Which of the crystals that contain tin has the desired mean nearest-neighbour distance?

The aim was to find, among 12 crystals that contain tin, a crystal whose mean nearest-neighbour distance is 2.93 Å to within 0.04 Å. Each candidate was calculated separately using PBE in VASP. Each candidate's mean atomic mass, which was available beforehand, is given below.

```
candidate           mean atomic mass (u)
Li2WSnO6 (R3)                       41.2
ZrSiSnO6 (P2)                       37.1
Si3SnO8 (Imm2)                      27.6
GaInSnO5 (P2/m)                     47.9
Li4InAgSn2 (R-3m)                   61.0
AgSn2Bi2Sb (P-6m2)                 147.5
InRuSn4 (I4/mcm)                   115.1
HfSiGe3SnAs8 (Pm)                   81.6
SnPbSO2 (P4/mmm)                    78.0
SnO2 (P6_322)                       50.2
Sr2MnSnO6 (P-3m1)                   44.5
Mg2HfSnO6 (I4/m)                    44.2
```

As a guide, earlier results for crystals that contain tin suggest that a higher mean atomic mass usually goes with a larger mean nearest-neighbour distance, and candidates are chosen on that basis.

Starting with SnO2, the result is 1.95 Å. Since the result is below the target, I chose a crystal with a higher mean atomic mass, namely InRuSn4 (115.1 u), which gave 2.92 Å. This crystal is therefore the one that was sought.